The question is which thickness of a film with (11-20) faces brings the mean nearest-neighbour distance of MgZnSeS (P3m1) to 2.3839 Å, within 0.0020 Å. Calculations with PBE in VASP 6.6.1 answer it. Runs are available only at 4, 6.1, 8.1 and 10.1 Å.

First run, at 4 Å: 2.3395 Å. The first run used the setting at one end of the range, and its value came out too low. That leaves only the settings on one side, so 8.1 Å is tried next. It gives 2.3846 Å. The target was 2.3839 Å. This result is within tolerance, and the search stops here.